## A crystal with a given work function among films that contain rhodium

The task is to find, among 11 films that contain rhodium, a crystal whose work function is 4.7 eV within 0.1 eV. Each candidate is calculated in turn with PBE, using the unnamed plane-wave code. The mean nearest-neighbour distance of every candidate is already known from earlier calculations. The table lists these values.

| candidate | crystal structure | film | mean nearest-neighbour distance (Å) |
|---|---|---|---|
| Co4Ni2Rh(11-20) | R3m | 6.4 Å | 2.398 |
| Co2Pt3Rh(101) | P4/mmm | 10.6 Å | 2.577 |
| NiPdRh(0001) | – | 14 Å, Ni at the surface | 2.611 |
| AlRh(110) | CsCl type | 4.2 Å | 2.558 |
| Pt2Rh3Ir(100) | – | 13 Å, Pt at the surface | 2.680 |
| Pd5Rh(10-10) | – | 14 Å, Rh at the surface | 2.702 |
| PtRh(101) | P4/mmm | 11.3 Å | 2.732 |
| Li2Ga4PtRh(10-10) | R-3m | 6.3 Å | 2.581 |
| Na2LiRh3O6(010) | C2/m | 9.4 Å | 2.077 |
| Pd2Rh(0001) | CdI2 type | 20.2 Å | 2.733 |
| Rh2O3(0001) | R-3c | 4.7 Å | 1.951 |

Guide for the search: in earlier results for films that contain rhodium, a larger mean nearest-neighbour distance mostly came with a larger work function.

Starting with Na2LiRh3O6(010), the work function comes out as 3.6 eV.

The value falls short of the target. A crystal with a larger mean nearest-neighbour distance is next, Li2Ga4PtRh(10-10) with 2.581 Å, and it gives 4.1 eV.

Below the target: the next choice is Pd2Rh(0001), with a larger mean nearest-neighbour distance of 2.733 Å, giving 5.1 eV.

The linear estimate from the last two results places the target near a mean nearest-neighbour distance of 2.672 Å. The closest candidate left is Pt2Rh3Ir(100) (2.680 Å), which yields 5.5 eV.

The result for Pt2Rh3Ir(100) moved away from the target, against the rule of thumb. So the mean nearest-neighbour distance is not all that counts, and the search goes on. To bring the value down, we move to NiPdRh(0001), which has a smaller mean nearest-neighbour distance (2.611 Å). Its result is 4.6 eV.

The match is within the tolerance, so the search over crystals is complete.